Which pressure brings the volume per atom of V (bcc) to 12.70 Å³, within 0.05 Å³? PET-MAD-S 1.6 calculations in UPET 0.3.1 give the answer. Runs are possible only at 0, 2.5, 5, 7.5 and 10 GPa.

At 5 GPa, the first run gives 12.94 Å³. Because pressure lowers the volume per atom, a value that is too high points to 7.5 GPa as the next setting. It gives 12.71 Å³. With 12.71 Å³ at 7.5 GPa, the target is reached after two runs.